Choosing among films that contain tellurium by maximum atomic spin moment

Which of 10 films that contain tellurium has a maximum atomic spin moment of 3.3 μB, to within 0.1 μB? The maximum atomic spin moment is calculated for one candidate at a time, with PBEsol in the unnamed plane-wave code.

Earlier calculations have already provided the mean nearest-neighbour distance for all the candidates, which are listed here.

```
candidate           crystal structure                     film  mean nearest-neighbour distance (Å)
Gd10Y5Au3Te12(001)                  –   9 Å, Gd at the surface                               2.9287
Mn2TeSe(11-20)                    R3m                    4.2 Å                               2.5005
Cr3Te4(110)                      C2/m                    3.7 Å                               2.6012
CrIn2TeO8(010)                   Cmmm                    3.4 Å                               1.9757
CrTe(11-20)                 NiAs type                    6.1 Å                               2.6775
FeCoTe2(100)                     Imm2                    5.9 Å                               2.4322
FeSbTe(001)                    P2_1/c                    5.9 Å                               2.5376
Cr2Te3(11-20)                     R-3                   10.2 Å                               2.6317
Mn3Te2Se4(001)                      –   9 Å, Te at the surface                               2.4554
Mn4P3Te(100)                        –  10 Å, Te at the surface                               2.3123
```

Previous work on films that contain tellurium shows that a larger mean nearest-neighbour distance mostly comes with a larger maximum atomic spin moment, which gives us a sensible order in which to try the candidates.

1. First, Gd10Y5Au3Te12(001) is calculated, giving a maximum atomic spin moment of 7.0 μB.
2. This is too high, so the next candidate should have a smaller mean nearest-neighbour distance: FeCoTe2(100), with 2.4322 Å. It gives 2.0 μB.
3. The last two results, joined by a straight line, point to a mean nearest-neighbour distance near 2.5613 Å. We therefore try FeSbTe(001) (2.5376 Å), the nearest remaining candidate, and obtain 2.0 μB.
4. The value lies below the target, and the next choice is therefore CrTe(11-20), with a larger mean nearest-neighbour distance of 2.6775 Å. Its result is 3.3 μB.

That matches the target of 3.3 μB within the tolerance, and the search is complete after four runs.